# Finding a target band gap among crystals with the zinc-blende structure

Which of these 12 crystals with the zinc-blende structure has a band gap of 6.20 eV, to within 0.20 eV? We find out by calculating candidates one after another with r2SCAN in the unnamed plane-wave code.

We already have the mean atomic mass for all candidates, as shown in the table.

```
candidate,mean atomic mass (u)
CdSe,95.69
AuBi,202.97
ZnSe,72.18
NaF,20.99
NbSb,107.33
HgSe,139.78
HgTe,164.09
CdS,72.23
CuI,95.22
CsBr,106.41
BeTe,68.31
SrTe,107.61
```

Among crystals with the zinc-blende structure, those with a higher mean atomic mass mostly have a smaller band gap, judging by earlier results. That shapes which candidate we try. We start with SrTe. Its band gap is 3.23 eV. Too low. Next is NaF, whose mean atomic mass is lower at 20.99 u, and it gives 6.26 eV. That matches the target of 6.20 eV, and the search ends with this crystal.